### Tuning the band gap of Al2GaInP4 (Cm) by biaxial strain in the (001) plane

I ask at which biaxial strain in the (001) plane the band gap of Al2GaInP4 (Cm) reaches 1.342 eV, within 0.030 eV, and answer it with PBE calculations in GPAW. Before these calculations I relaxed the crystal structures with a different method, PBEsol. For this question I am restricted to runs at -4.5, -3, -1.5 and 0 %.

A first calculation at −3 % yields 1.136 eV.

This lies too low, but from one point I cannot tell which way the setting should move. A second run at −1.5 % gives 1.332 eV. This result lies close enough to 1.342 eV, and the search ends after two runs.